This section searches 15 crystals of three elements for one whose minimum direct gap is 1.31 eV, within 0.20 eV. Each candidate is calculated in turn with r2SCAN+D3(BJ) in VASP. Structural relaxation had been done earlier, with PBE. The candidates are listed below together with their known mean atomic masses.

```
candidate  structure  mean atomic mass (u)
AlGa3O6           R3                  33.2
NaAuF4        I4/mcm                  49.3
CsAuF2          R-3m                  92.0
Rb5AgSe3       P-62m                  85.8
Ga2InAs3        Imm2                  79.8
MgSiO3        P2_1/c                  20.1
Si2GeO6           C2                  25.0
Al4GaAs5         I-4                  55.2
Zn6HgTe7         R3m                 106.1
ZnCdSe2       Pmc2_1                  83.9
Ga3In4P7         R3m                  63.2
ZnGeAs2        I-42d                  72.0
Cd4PbSe5        Imm2                 105.2
Li2CO3          C2/c                  12.3
Lu4S3O3           Cm                  84.4
```

Since earlier results for crystals of three elements show that those with a higher mean atomic mass mostly have a smaller minimum direct gap, the mean atomic mass of each candidate offered a guide to where its minimum direct gap would lie. The first candidate is CsAuF2, and its minimum direct gap comes out as 0.79 eV. The result is too low. Turning to a lower mean atomic mass, the next candidate is ZnCdSe2 (83.9 u), which gives 1.25 eV. With this, the search has found the crystal it was looking for after two runs.